### Setting the lattice parameter a of ScGaCu2O4 (P-3m1) by pressure

For ScGaCu2O4 (P-3m1), the pressure is varied until the lattice parameter a equals 3.121 Å within 0.006 Å. Each run is a PBE calculation in GPAW 26.7.0. Runs are available only at the following settings: 0, 3, 6 and 12 GPa.

The first run, at 0 GPa, gives 3.136 Å.

Value so far: too high. Known behaviour: pressure usually shortens the lattice parameters. Next setting: 6 GPa, result 3.081 Å.

From a straight line through the two latest results, the target falls at roughly 1.6 GPa. The closest available setting is 3 GPa. It yields 3.107 Å.

The results for the adjacent settings 0 GPa and 3 GPa enclose 3.121 Å, yet each lies outside the tolerance. The closest result belongs to 3 GPa and amounts to 3.107 Å. Joining the two results by a straight line gives an estimate of about 1.6 GPa for the target.